To find the share of Ga replaced by Ge at which GaP (zinc blende) has a maximum gap near the Fermi level of 0.784 eV (within 0.010 eV), I ran r2SCAN calculations in the unnamed code. Only 0, 6.25, 12.5 and 25 % are available as settings for the runs.

Starting at 6.25 %, the result is 1.450 eV. The value is above the target. With a single point the direction is unknown, so I tried 12.5 % next, which gives 0.806 eV. The last step helped but did not go far enough. At 25 %, further in the same direction, the result is 0.746 eV. Neither 12.5 % nor 25 % gets within the tolerance of the target value 0.784 eV, although the target lies between their results and no setting lies between them. 12.5 % is nearer, at 0.806 eV. Linear interpolation between the two gives about 17.1 %.